We search 10 crystals with the wurtzite structure for a lattice parameter c of 6.4547 Å, within 0.0500 Å, calculating one candidate at a time with SevenNet-l3i5 in SevenNet. The mean atomic mass of each candidate is already known and is listed below.

\begin{tabular}{lr}
\hline
candidate & mean atomic mass (u) \\
\hline
WN & 99 \\
ZnS & 49 \\
CuBr & 72 \\
SiGe & 50 \\
SnC & 65 \\
CuF & 41 \\
BeS & 21 \\
CuCl & 49 \\
GeSn & 96 \\
HgTe & 164 \\
\hline
\end{tabular}

For crystals with the wurtzite structure, earlier results indicate that the lattice parameter c is mostly larger where the mean atomic mass is higher. The choice of candidates follows this.

We start with CuCl, which gives 6.2609 Å. The value is too low, so we turn to SnC, whose mean atomic mass is higher at 65 u. Its result is 5.8510 Å. The result for SnC moved away from the target, against the rule of thumb, so the mean atomic mass is not all that counts. The search continues. Being below the target, this calls for a higher mean atomic mass. WN, at 99 u, gives 6.4623 Å. The crystal matches the target value 6.4547 Å within the tolerance, which ends the search.